# Adjusting the pressure to reach a required minimum direct gap of Ca2ClF3 (R3m)

At which pressure does the minimum direct gap of Ca2ClF3 (R3m) come to 6.41 eV, within 0.02 eV? This was determined from PBE calculations in Quantum ESPRESSO. It should be kept in mind that calculations are possible at 0, 2, 4 and 6 GPa and at no other settings.

The first run, at 0 GPa, gives 5.92 eV. The first run was made at an extreme of the available settings, and its result was too low. Only settings on one side therefore remain, so 4 GPa was tried next. This gave 6.28 eV.

The linear estimate based on the last two points is about 5.4 GPa. Since 6 GPa is the nearest setting that can be used, it was run next and yields 6.41 eV. The target of 6.41 eV is thus met within tolerance, and the search stops here.